This section reports on a search for the share of Sn replaced by Ge at which Sn2Bi2O7 (Fd-3m) attains a formation energy of −1.467 eV/atom, with a tolerance of 0.003 eV/atom. All runs use PBE in VASP. Runs are possible at 0, 25, 50, 75 and 100 % and at no other settings.

The initial run was made at 100 % and produced −1.424 eV/atom.

The first run used the setting at one end of the range, and its value came out too high. That leaves only the settings on one side, so 75 % is tried next. It gives −1.438 eV/atom.

A straight line through the last two runs reaches the target at about 23 %. The nearest available setting is 25 %, which gave −1.467 eV/atom.

This lies within the tolerance of the target, and the search is concluded after three runs.